This section looks for a mean nearest-neighbour distance of 2.342 Å, within 0.040 Å, among 14 crystals that contain selenium. We compute the mean nearest-neighbour distance of each candidate separately, with r2SCAN+rVV10 in the unnamed code. For all candidates, the mean atomic mass is known in advance. It is given below.

| candidate | structure | mean atomic mass (u) |
|---|---|---|
| Cr2SiGeSe6 | R3 | 67.9 |
| GeBiSb3Se7 | P3m1 | 100.0 |
| HfSnSe4 | P-3m1 | 102.2 |
| ZrTiSnSe6 | Cm | 81.3 |
| NiSe2 | P6_3mc | 72.2 |
| Ga2SeS | P-6m2 | 62.6 |
| WMoSe6 | Amm2 | 94.2 |
| ZnHg2SeS2 | P3m1 | 101.6 |
| Zn5CdSe6 | P3m1 | 76.1 |
| SnPbTeSe2 | R3m | 122.3 |
| Ge2SeS | Pm | 64.1 |
| SnPbSeS | Pmc2_1 | 109.2 |
| H5SeC9ClO | P-1 | 14.3 |
| SnSeO4 | Pnma | 43.6 |

In earlier results for crystals that contain selenium, the mean atomic mass and the mean nearest-neighbour distance mostly rise together. A higher mean atomic mass thus points to a larger mean nearest-neighbour distance. This guides the choice. SnSeO4 is calculated first. It gives 1.744 Å. The result is too low. We turn to a higher mean atomic mass and choose ZrTiSnSe6 (81.3 u). It yields 2.608 Å. A linear estimate from the last two results points to a mean atomic mass near 69.7 u. The closest remaining candidate is Cr2SiGeSe6 (67.9 u). Its result is 2.368 Å. This is the crystal that was looked for. The search took three runs.